Task: find the biaxial strain in the (111) plane at which the volume per atom of CuPd (CsCl type) reaches 13.169 Å³, within 0.020 Å³. We answer this with r2SCAN calculations in VASP. The available settings are -1.5, -1, -0.5 and 0 %. No other values can be used.

First we calculate at 0 %. This gives 13.285 Å³.

With -1 % we get 13.120 Å³. We chose this setting because the last value was too high and stretching a crystal usually gives it more volume.

A straight line through the last two points crosses the target near -0.70 %. The closest setting we can run is -0.5 %. It gives 13.201 Å³.

The target 13.169 Å³ lies between the results for -1 % and -0.5 %. These two settings are neighbours. Neither result is within the tolerance. The closest is -0.5 %, with 13.201 Å³. A straight line between the two results reaches the target at about -0.70 %.